Ag (fcc): finding the right pressure for a target density

What pressure puts the density of Ag (fcc) at 10.65 g/cm³? Within 0.05 g/cm³ is good enough. We try settings one by one with r2SCAN in VASP. The choices are 0, 3, 6, 9 and 12 GPa. Those are the only settings we can run.

At 0 GPa, the result is 10.35 g/cm³. That's our starting point. Right now we are too low. Here is the physics: pressure raises the density. That points to 3 GPa. The result is 10.63 g/cm³. Close enough to 10.65 g/cm³. We can stop.